**Finding a target formation energy among crystals that contain germanium**

The task is to find which of 13 crystals that contain germanium has a formation energy of -2.9952 eV/atom, within 0.1000 eV/atom. We calculate the formation energy one candidate at a time with r2SCAN in the unnamed code. Below, the table shows the mean atomic mass already available for all candidates.

| candidate | mean atomic mass (u) |
|---|---|
| Cu6GeSn (Pmm2) | 71.58 |
| HfTaGe (I4/mmm) | 144.02 |
| ZrSi4GeN8 (Pm) | 27.73 |
| Ni6Ir2Si3Ge (Pm) | 74.46 |
| Al2GeO4F2 (Pnma) | 25.40 |
| Li6WGeS8 (P-42m) | 34.66 |
| HfSiGe2O8 (C2/m) | 39.99 |
| Cu2HgGeTe4 (I-42m) | 113.84 |
| BaAg2Ge2 (I4/mmm) | 99.67 |
| La2MgGeO6 (R-3) | 47.07 |
| GeSn4Te2S3 (R3m) | 89.88 |
| GeSn3O8 (Immm) | 46.40 |
| Sr2Al3Ge3PbH3 (R3) | 57.02 |

Among crystals that contain germanium, those with a higher mean atomic mass mostly have a higher formation energy, according to earlier results. We use this to choose the next candidate.

1. First, Cu6GeSn yields 0.0348 eV/atom.
2. Too high. The next choice is ZrSi4GeN8, with a lower mean atomic mass of 27.73 u, and it returns -1.0476 eV/atom.
3. Above target. Next comes Al2GeO4F2, with a lower mean atomic mass (25.40 u), and the result is -3.0406 eV/atom.

This crystal satisfies the target of -2.9952 eV/atom within the tolerance, and the search closes after three runs.